**Finding the pressure at which BaMoO4 (I4_1/a) has a desired lattice parameter a**

Calculations with PBEsol in VASP were used to locate the pressure at which the lattice parameter a of BaMoO4 (I4_1/a) came to 5.47 Å, within 0.01 Å. Only the settings 0, 3, 6 and 12 GPa were available for the calculations.

We started at 0 GPa and obtained 5.58 Å. It is known that pressure usually shortens the lattice parameters. As the current value was too high, 3 GPa was tried next and yielded 5.51 Å. A linear estimate from the last two runs placed the target near 4.7 GPa. The run at 6 GPa, the closest available setting, yielded 5.47 Å. This met the target of 5.47 Å within the tolerance, completing the search after three runs.